Tuning the band gap of Si (diamond) through the thickness of a hydrogen-capped film with (110) faces

The question addressed by these PBEsol calculations in VASP 6.6.1 is at which thickness of a hydrogen-capped film with (110) faces the band gap of Si (diamond) equals 1.11 eV, within a tolerance of 0.03 eV. Runs can be performed at 5.8, 7.7, 9.6 and 11.5 Å, and at no settings in between.

The search begins at 5.8 Å, with a result of 1.38 eV. The opening run sat at one end of the available settings, and the value it produced was too high. The remaining candidates all lie on one side, so 7.7 Å comes next. Its result is 1.09 eV. This meets the target of 1.11 eV within the tolerance, so the search stops after two runs.